Adjustment of pressure to reach the required volume per atom of MoSi2 (I4/mmm)

For MoSi2 (I4/mmm), the pressure is varied until the volume per atom equals 13.08 Å³ within 0.02 Å³. Each run is a PET-OMAD-S calculation in UPET. Only the settings 0, 1.5, 3, 4.5 and 6 GPa can be run.

At 0 GPa, the first result is 13.27 Å³. Status: too high. Because pressure lowers the volume per atom, the search moves to 1.5 GPa, which yields 13.18 Å³. Drawing a straight line through the last two points puts the target near 3.2 GPa. The run at 3 GPa, the closest available setting, gives 13.08 Å³. The result meets the target of 13.08 Å³ within tolerance. The search ends after three runs.